The following question is considered: at which biaxial strain in the (10-10) plane is a mean nearest-neighbour distance of 1.998 Å obtained for MgZn2O3 (P3m1), within 0.002 Å? It is answered by calculations with PET-OMat-S+D3(BJ) in UPET. The settings open to calculation are restricted to -3, -1.5, 0, +1.5 and +3 %.

At 0 %, the first run yields 1.983 Å. Because the current result is too low and stretching a crystal usually moves its atoms apart, the search proceeds to +3 %. The value found there is 1.999 Å. This is within the tolerance, and the search ends.